Which of the crystals that contain silicon has the wanted minimum direct gap

From 10 crystals that contain silicon, find one with a minimum direct gap of 1.4 eV, to within 0.1 eV. Candidates are calculated singly with LDA in SIESTA. The crystal structures were relaxed beforehand with another method, PBE.

Already available for every candidate is its mean atomic mass:

```
candidate,mean atomic mass (u)
HfSi4C5 (P3m1),35.09
CdSi2SnO7 (C2),36.30
ZnSiO3 (R-3),28.29
HfSi2GeO8 (I-4m2),36.27
Si3N4 (P31c),20.04
SiGe3 (R-3m),61.49
ZrSiO4 (I4_1/a),30.55
ZrSiO4 (P-42_1m),30.55
HfSiC2 (P6_3mc),57.65
ZrSiGe2O6 (P4/mmm),36.06
```

Since earlier results for crystals that contain silicon mostly pair a higher mean atomic mass with a smaller minimum direct gap, this trend directs the search.

For ZrSiO4 (I4_1/a), the first candidate, the calculation gives 4.2 eV.

Since the value is too high, the search moves to a higher mean atomic mass. The choice is HfSiC2 (57.65 u), which gives 1.0 eV.

Below the target: a lower mean atomic mass is needed, and CdSi2SnO7, at 36.30 u, gives 2.6 eV.

Based on the results so far and the search rule, the mean atomic mass of the wanted crystal should lie between 36.30 u and 57.65 u. None of the untried candidates has a value there, so the search stops without a result. The closest value, 1.0 eV, belongs to HfSiC2.